This search goes through 13 crystals that contain nitrogen looking for a mean nearest-neighbour distance of 2.11 Å (tolerance 0.01 Å). Each candidate is calculated on its own, using PBEsol in GPAW 26.7.0. For guidance, the mean atomic mass of each candidate, already known:

| candidate | structure | mean atomic mass (u) |
|---|---|---|
| Hf3Si3N8 | R3 | 52 |
| LaTiNO2 | Pmma | 47 |
| NbVN2 | P-3m1 | 43 |
| CdSiN2 | R3m | 42 |
| HfTiMoN3 | P3m1 | 61 |
| HfWN | P3m1 | 125 |
| VMoN2 | Pmma | 44 |
| Zr3Hf5N8 | Cm | 80 |
| TiVCN | P4/mmm | 31 |
| LuCuNCl | P3m1 | 72 |
| HfTi5N6 | P-6m2 | 42 |
| ZrNb3N4 | Pmm2 | 53 |
| ScNbBr2N2 | P-6m2 | 54 |

Earlier work on crystals that contain nitrogen suggests a rule of thumb: where the mean atomic mass is higher, the mean nearest-neighbour distance is mostly larger too. We follow it here.

CdSiN2 goes first and gives 1.83 Å.

Below target. Next is Zr3Hf5N8, with a higher mean atomic mass (80 u). Result: 2.25 Å.

Going by a linear estimate, the target sits at a mean atomic mass of about 67 u. We ran LuCuNCl (72 u), the closest left, and got 2.10 Å.

So this crystal is the one the search was after. Done after three runs.